Calculations with PET-OMat-S in UPET are used to establish the biaxial strain in the (111) plane that gives CsPbBr3 (cubic perovskite) an in-plane stress of 0.380 GPa, to within 0.040 GPa. No settings other than -2, -1, +1 and +2 % are available for runs.

At -1 %, a value of -0.195 GPa is obtained. So far the value is too low. It is known that more stretching needs more tensile stress, and the search is therefore moved to +2 %, where 0.368 GPa results. The target of 0.380 GPa is thus reached within the tolerance, and the search ends here.